## Finding the share of Pt replaced by Zr at which PtSi (Pnma) reaches a target density of states near the Fermi level

The question addressed here is the share of Pt replaced by Zr needed for the density of states near the Fermi level of PtSi (Pnma) to reach 0.221 states/eV per atom within 0.010 states/eV per atom. It is answered by r2SCAN calculations run in the unnamed plane-wave code. Calculations are available only at 0, 6.25, 12.5 and 25 %.

Beginning at 6.25 %, the calculation returns 0.281 states/eV per atom.

The result lies above the target. To find out which way to move, a second run is made at 25 %, giving 0.434 states/eV per atom.

Reversing the direction of the last step, the next run at 0 % gives 0.223 states/eV per atom.

This meets the target 0.221 states/eV per atom within the tolerance, and no further run is needed.

The table that follows gives each run from the preceding description in chronological order.

```json
[
  {"share replaced (%)": 6.25, "DOS within 0.4 eV of the Fermi level (states/eV per atom)": 0.281},
  {"share replaced (%)": 25, "DOS within 0.4 eV of the Fermi level (states/eV per atom)": 0.434},
  {"share replaced (%)": 0, "DOS within 0.4 eV of the Fermi level (states/eV per atom)": 0.223}
]
```